In this exercise, we search 10 films that contain caesium for one with an ionisation energy of 7.085 eV, to within 0.100 eV. Each candidate is calculated separately with PBE in GPAW. The atomic positions and cell shapes were relaxed with PBEsol first.

The following table shows the band gap for all candidates, known from earlier calculations.

| candidate | crystal structure | film | band gap (eV) |
|---|---|---|---|
| CsI(110) | CsCl type | 9.6 Å | 3.402 |
| CsScF4(100) | I-4m2 | 4.1 Å | 6.053 |
| CsInTe3(010) | P2_1/c | 6.6 Å | 1.643 |
| Cs2TiBr3Cl3(11-20) | R3m | 14.8 Å | 1.728 |
| Cs2HfCl6(110) | Fm-3m | 10.9 Å | 4.097 |
| CsCNO(010) | Pnma | 9.6 Å | 4.358 |
| Cs2PtC2(11-20) | P-3m1 | 11.2 Å | 0.825 |
| CsRbSnF6(11-20) | P3m1 | 12.4 Å | 5.168 |
| CsRbTiF6(11-20) | P3m1 | 12.1 Å | 4.552 |
| CsCl(110) | rock salt | 12.2 Å | 4.221 |

Earlier results for films that contain caesium show that those with a larger band gap mostly have a higher ionisation energy. We use this to guide the choice. We start with CsI(110). Its ionisation energy is 4.881 eV. We need a higher result, which points to a larger band gap. CsRbSnF6(11-20), with 5.168 eV, gives 8.001 eV. The last two results, joined by a straight line, point to a band gap of about 4.650 eV. Among those left, CsRbTiF6(11-20) is closest at 4.552 eV. It gives 7.755 eV. The result is above the target. We therefore pick a crystal with a smaller band gap, Cs2HfCl6(110) (4.097 eV), and get 7.139 eV. We are within the tolerance now, so the search stops here with this crystal after four runs.